Using the unnamed code with PBEsol, runs at several settings were made to find the pressure at which the volume per atom of LaP (CsCl type) is 23.7 Å³, within 0.1 Å³. Only the settings -2, -1, 0, 1.8, 4.2, 9, 18, 30, 45 and 60 GPa were available for the runs.

At 0 GPa, the first calculation gives 23.1 Å³. Physics gives a clear hint here: pressure lowers the volume per atom. With the value too low, the next setting to try was -2 GPa, and it produced 23.7 Å³. This meets the target of 23.7 Å³ within the tolerance, which brought the search to an end.